### Finding the pressure that gives Sb2Te3 (R-3m) a chosen density

This search looks for the pressure that gives Sb2Te3 (R-3m) a density of 7.14 g/cm³, to within 0.05 g/cm³. Each run is a PBE+D3(BJ) calculation in VASP. Runs can be made at 0, 2, 4, 6 and 8 GPa only.

The first run, at 0 GPa, gives 6.61 g/cm³. The result so far was too low. Since pressure raises the density, the next run used 2 GPa. It gave 6.90 g/cm³. By a linear estimate, the target lies at about 3.7 GPa. The run is made at 4 GPa, the nearest possible setting. It yields 7.13 g/cm³. The result lies within the tolerance. No further runs were needed.